### Finding the share of Ga replaced by Al that sets the formation energy of Ga3In3Se4S2 (Cm)

Goal: find the share of Ga replaced by Al that gives Ga3In3Se4S2 (Cm) a formation energy of -0.556 eV/atom, to within 0.003 eV/atom. Each run is a SevenNet-l3i5+D3(BJ) calculation in SevenNet. We can only run the calculations at 0, 33.3, 66.7 and 100 %.

Starting at 100 % yields -0.599 eV/atom.

The first run used an end setting and gave a value that was too low. Only settings on one side remain. The next is 33.3 %, which gives -0.558 eV/atom.

That is close enough to -0.556 eV/atom. The search stops after two runs.